## Screening crystals of two elements by maximum atomic spin moment

Task: among 12 crystals of two elements, find one with a maximum atomic spin moment of 0.852 μB to within 0.100 μB. Candidates are calculated one after another with TPSS in VASP. The structures used here were relaxed with PBEsol first. The table below gives the density of states near the Fermi level of each candidate, taken from earlier calculations.

```
candidate   structure  DOS within 0.2 eV of the Fermi level (states/eV per atom)
CoAg2       CdI2 type                                                       0.71
CoPd          WC type                                                       0.98
CoCu2       CdI2 type                                                       0.64
VSe         NiAs type                                                       0.59
NiAg           P4/mmm                                                       1.09
CoCu          WC type                                                       0.76
FePd3      Cu3Au type                                                       0.83
FeCo          WC type                                                       1.90
Fe3Pd2         I4/mmm                                                       0.65
MnAu3            Cmmm                                                       0.42
NiPt             R-3m                                                       1.15
CoRh             R-3m                                                       1.41
```

Among crystals of two elements, a higher density of states near the Fermi level mostly goes with a smaller maximum atomic spin moment in earlier results. We use that to guide the choice.

We started with CoRh. Its maximum atomic spin moment comes out at 1.821 μB. The last result is above the target, so the search moves to a higher density of states near the Fermi level. FeCo, with 1.90 states/eV per atom, gives 0.895 μB. This is the crystal we were looking for, found after two runs.